Locating a prescribed formation energy among crystals of space group R3m

The aim of this search is to find which of 13 crystals of space group R3m has a formation energy of -0.5162 eV/atom, within 0.0500 eV/atom. The formation energy is calculated for one candidate at a time with PBEsol in VASP 6.6.1.

Earlier calculations give the following values of the volume per atom for the candidates.

| candidate | volume per atom (Å³) |
|---|---|
| InBSbAs | 20.77 |
| Hg3PbS4 | 27.52 |
| MgZn2CdS4 | 21.39 |
| Cd4HgS5 | 24.95 |
| AlGaIn3As5 | 26.01 |
| Ta2Co9Mo | 11.36 |
| CsLiTa2O6 | 13.24 |
| In8As5P3 | 27.16 |
| MgZnCd3Te5 | 32.77 |
| ScNbCS | 13.95 |
| NaCoO2 | 9.41 |
| Al2In5Sb2P5 | 26.36 |
| GaIn4Sb2P3 | 27.84 |

For crystals of space group R3m, a larger volume per atom has mostly been accompanied by a higher formation energy in earlier results. This relation is used to direct the search.

1. The search started from AlGaIn3As5, for which the calculated formation energy is -0.2412 eV/atom.
2. Since the value exceeds the target, the next candidate was chosen with a smaller volume per atom. This is Cd4HgS5, at 24.95 Å³, and the result was -0.5294 eV/atom.

The result matches the target of -0.5162 eV/atom, so this is the crystal that was looked for.